### Finding the share of In replaced by Al that gives GaInAs2 (P3m1) a target volume per atom

The goal is the share of In replaced by Al that brings the volume per atom of GaInAs2 (P3m1) to 24.756 Å³, within 0.100 Å³. We calculate with SevenNet-l3i5+D3(BJ) in SevenNet 0.13.0. Runs exist only at the following settings: 0, 33.3, 66.7 and 100 %.

The search begins at 100 %, which gives 22.864 Å³. The search opens at the extreme setting, and the result falls short of the target. Settings on one side are all that is left, and the next run, at 66.7 %, yields 23.777 Å³.

A straight line through the two latest runs hits the target at roughly 31 %. At 33.3 %, the nearest available setting, the result is 24.737 Å³. With this result inside the tolerance, the search is complete.